Finding the biaxial strain in the (001) plane that gives YSc2InN4 (I-4m2) a chosen volume per atom

We want to find the biaxial strain in the (001) plane at which YSc2InN4 (I-4m2) has a volume per atom of 12.30 Å³, within 0.02 Å³. To find it, we use calculations with PET-OMAD-S+D3(BJ), carried out in UPET 0.3.1. Calculations are available only at the following settings: -0.75, 0, +0.75 and +1.5 %.

The first run, at +0.75 %, gives 12.17 Å³.

The value so far is too low. Since stretching a crystal usually gives it more volume, the next setting should lie on the side this indicates, so we try +1.5 %. It gives 12.30 Å³.

This is within the tolerance of the target, so the search ends here.